Here the search runs over 12 crystals of space group Cm, seeking a volume per atom of 17.68 Å³ within 0.60 Å³. We compute one candidate at a time, with LDA in CP2K.

The mean atomic mass is already known for every candidate and is listed below.

| candidate | mean atomic mass (u) |
|---|---|
| Ni3Sn2Bi2 | 119 |
| AlGaO3 | 29 |
| Cd3Hg2Te4S | 128 |
| SiGe2C | 46 |
| Bi2Sb2Te2SeS3 | 109 |
| YScAl2N4 | 30 |
| In3Ag3Te5Se | 115 |
| Si2SeS3 | 39 |
| Al3Ga5As8 | 64 |
| Al2In4P3N3 | 54 |
| Al2Ga4As3P3 | 54 |
| Ga4AsN3 | 49 |

For crystals of space group Cm, previous results suggest that the volume per atom is mostly larger where the mean atomic mass is higher. The choice is guided by this.

1. We calculate YScAl2N4 first and obtain 10.54 Å³.
2. Since this falls short, we choose a candidate with a higher mean atomic mass, namely Al3Ga5As8 (64 u). Its result is 22.25 Å³.
3. Fitting a straight line to the last two results gives a mean atomic mass of about 51 u for the target. The best match left is Ga4AsN3, with 49 u, and it gives 13.62 Å³.
4. That is too low, so next we take a crystal with a higher mean atomic mass: Al2In4P3N3, whose mean atomic mass is 54 u. It gives 17.81 Å³.

That matches 17.68 Å³ within the tolerance, so this crystal is the one sought, found after four runs.